## Screening films with (010) faces for a given ionisation energy

Using PBE in GPAW 26.7.0, calculate the ionisation energy of 11 films with (010) faces one by one until one comes to 5.68 eV within 0.10 eV.

Mean nearest-neighbour distance for each candidate, from earlier calculations:

```
candidate	crystal structure	film	mean nearest-neighbour distance (Å)
ZrHf2TiO8(010)	Cmm2	10.2 Å	1.995
SrMgF4(010)	Cmc2_1	22.1 Å	2.072
AlGa4As5(010)	Cm	6.1 Å	2.482
MgSiP2(010)	Pna2_1	12.1 Å	2.300
CsRbLu2Se4(010)	C2/m	4.2 Å	2.929
GeSnO4(010)	Cmmm	10.0 Å	1.957
ZrHfSe4(010)	P2_1/m	5.9 Å	2.604
YF3(010)	Pnma	10.4 Å	2.226
AlGa3InAs5(010)	Cm	6.2 Å	2.500
Ge3TeSeS(010)	Cm	6.0 Å	2.484
Zn2CdO3(010)	Imm2	20.4 Å	2.008
```

For films with (010) faces, a larger mean nearest-neighbour distance has mostly gone with a lower ionisation energy in earlier results. This guides the choice here.

The first crystal calculated is YF3(010), giving 9.13 eV.

The value is too high, so the next pick has a larger mean nearest-neighbour distance. CsRbLu2Se4(010), with 2.929 Å, gives 4.93 eV.

Result below target. Next candidate ZrHfSe4(010), whose mean nearest-neighbour distance of 2.604 Å is smaller. It gives 5.01 eV.

Since the last result is too low, tried AlGa4As5(010) (a smaller mean nearest-neighbour distance, 2.482 Å) and got 5.10 eV.

Going to a smaller mean nearest-neighbour distance because the value is too low: MgSiP2(010), mean nearest-neighbour distance 2.300 Å, result 5.62 eV.

Match found: this is the crystal that was looked for. Search closed.